I look among 11 crystals of three elements for one with a minimum direct gap of 4.333 eV within 0.200 eV, calculating each candidate in turn with HSE06@PBE in GPAW. The geometries used here had been relaxed with LDA in advance.

For all candidates, the mean atomic mass is known in advance:

| candidate | mean atomic mass (u) |
|---|---|
| Zn6SeS5 (P3m1) | 52.6 |
| In4AsP3 (Pmm2) | 78.4 |
| Hf3SnO8 (P-43m) | 65.2 |
| KNbO3 (P4mm) | 36.0 |
| NaTaO3 (cubic perovskite) | 50.4 |
| B6Sb5P (P3m1) | 58.7 |
| Ta3Al3N8 (P-6) | 52.6 |
| MgBe2P2 (P-3m1) | 20.9 |
| LiSi2N3 (Cmc2_1) | 17.5 |
| Zn4PbSe5 (Imm2) | 86.4 |
| Al3InN4 (Pm-3m) | 31.5 |

In earlier results for crystals of three elements, the minimum direct gap mostly falls as the mean atomic mass rises, so a higher mean atomic mass points to a smaller minimum direct gap. I picked candidates on that basis.

Ta3Al3N8 comes first, and its minimum direct gap is 3.098 eV.

The result is too low. I move to a lower mean atomic mass and try KNbO3 (36.0 u), which gives 4.293 eV.

So this crystal is the one I was looking for, found after two runs.